Search over pressure for a chosen volume per atom of SiC2N4 (Pn-3m)

At which pressure does the volume per atom of SiC2N4 (Pn-3m) come to 20.62 Å³, within 0.04 Å³? This was answered with PBEsol calculations in the unnamed code. Runs were possible only at 0, 1, 2, 3 and 4 GPa.

Run 1 was made at 4 GPa and gave 20.45 Å³. The value so far was too low. Since pressure lowers the volume per atom, the next run used 3 GPa, which gave 20.62 Å³. This was close enough to 20.62 Å³ to end the search. In total it took two runs.